This section determines the biaxial strain in the (001) plane for which the volume per atom of NaLiTi2O4 (C2/m) is 10.155 Å³ within 0.020 Å³. All runs use MACE-MPA-0 in MACE. Runs are available at -1, 0, +1 and +2 % and at no intermediate or further settings.

A first run at +1 % results in 10.425 Å³. It is known that stretching a crystal usually gives it more volume. With the current value too high, this points to 0 % as the next setting. The run gave 10.288 Å³. A linear estimate based on the last two runs gives -1.0 %. This is rounded to the nearest available setting, -1 %, which gives 10.152 Å³. This is sufficiently close to the target of 10.155 Å³, so the search ends after three runs.